## Adjustment of biaxial strain in the (0001) plane to obtain a given density in Sc4AlN5 (R-3m)

At which biaxial strain in the (0001) plane does the density of Sc4AlN5 (R-3m) come to 4.264 g/cm³, within a tolerance of 0.010 g/cm³? This is established through calculations with MACE-MPA-0+D3(BJ) using MACE. The set of permitted settings comprises 0, +1, +2 and +3 % and nothing beyond these.

A first calculation is carried out at 0 % and returns 4.329 g/cm³. The result so far is too high. The relation that stretching a crystal usually lowers its density determines the side on which the search continues, and the calculation at +1 % yields 4.260 g/cm³. This agrees with the target within the tolerance, so no further calculation is required. An interpolation between the runs indicates that exactly 4.264 g/cm³ corresponds to about +0.94 %.